Finding a chosen net spin moment per atom among crystals that contain cobalt

Goal: among 9 crystals that contain cobalt, find one with a net spin moment per atom of 2.31 μB (tolerance 0.06 μB). Each candidate is calculated separately in VASP at the PBE+rVV10L level.

Each candidate already has a calculated mean nearest-neighbour distance. These are:

```
candidate	structure	mean nearest-neighbour distance (Å)
CoNiCuRu	F-43m	2.507
FeCo	CsCl type	2.452
Mn2FeCo	P4/mmm	2.437
CoRu3	Imm2	2.579
TaCoNiRu	F-43m	2.599
Co6NiPt	P4/mmm	2.486
MnCo	P4/mmm	2.463
TiCoNiRu	F-43m	2.554
HfCoNiRu	F-43m	2.635
```

Earlier results for crystals that contain cobalt show that those with a larger mean nearest-neighbour distance mostly have a smaller net spin moment per atom. This guides the choice.

First candidate: TiCoNiRu, with a net spin moment per atom of 0.67 μB.

The result is below target. Next comes FeCo, whose mean nearest-neighbour distance is smaller at 2.452 Å, and it gives 2.27 μB.

This is the crystal that was looked for, so the search stops here.